### A scan over the share of Ba replaced by Sr to reach a wanted lattice parameter a for BaZrO3 (cubic perovskite)

Using LAMMPS 22 Jul 2025 with rigid-ion Morse, we search for the share of Ba replaced by Sr at which BaZrO3 (cubic perovskite) has a lattice parameter a of 4.20 Å, to within 0.01 Å. Runs can be done at 0, 33.3, 66.7 and 100 %, but not at any setting in between or beyond.

The search begins at 33.3 %, with a result of 4.18 Å. Since the result is too low and the direction is not yet known, we make a second run at 66.7 %. The result is 4.17 Å.

Going this way did not help, so we try the other side at 0 % and get 4.20 Å. This lies within the tolerance, and we stop here after three runs.